Matching a wanted density within a set of crystals that contain oxygen

This search looks among 14 crystals that contain oxygen for one with a density of 7.286 g/cm³, within 0.100 g/cm³. Candidates are calculated one by one with MACE-MPA-0 in MACE.

For each candidate, the known mean atomic mass is shown in the table.

```
candidate          structure  mean atomic mass (u)
VCrO4                   Cmcm                 27.82
ScCrO3                   R32                 28.99
NbAlO4                 P-4m2                 30.65
Ca4Sb2O               I4/mmm                 59.98
MnZn2CdO4                 Pm                 45.26
MgZn3O4               Cmc2_1                 35.56
Sr2GePbO6             P4/mmm                 55.11
SrPbO3      cubic perovskite                 68.56
TiNbPb2O6             P4/mmm                 65.12
Sr3ZrSn2O9              Pmm2                 49.03
LaZnSbO               P4/nmm                 85.51
KTi2TaO6                P4mm                 41.18
SnSiO4               P-42_1m                 35.13
BaNb2PbO6              Fm-3m                 62.63
```

For crystals that contain oxygen, earlier results link the mean atomic mass and the density. A higher mean atomic mass mostly means a higher density. The choice of candidates follows this rule.

The search begins with TiNbPb2O6. Its density is 8.136 g/cm³. This is too high, so the next candidate has a lower mean atomic mass: Sr3ZrSn2O9, with 49.03 u. It gives 5.739 g/cm³. A straight line through the last two results puts the target at a mean atomic mass of about 59.41 u. Of the candidates left, Ca4Sb2O comes nearest, with 59.98 u. It gives 3.781 g/cm³. The result for Ca4Sb2O moved away from the target, against the rule of thumb. So the mean atomic mass is not all that counts. The search goes on. Since the value is too low, we move to a higher mean atomic mass. The candidate is BaNb2PbO6 (62.63 u), which gives 7.329 g/cm³. This matches the target of 7.286 g/cm³. The search stops with this crystal.